Our goal here: a volume per atom of 14.253 Å³ for W5Si2Ge (Ima2), within 0.030 Å³, by choosing the right biaxial strain in the (100) plane. All runs are done with PET-MAD-S 1.6 in UPET. Calculations are limited to this set: -1.2, 0, +1.2 and +2.4 %.

The first setting is +1.2 %, which gives 14.698 Å³.

We know that stretching a crystal usually gives it more volume. With the current value too high, that points towards -1.2 %, and the run there gives 14.253 Å³. This is within the tolerance of the target, so the search stops here.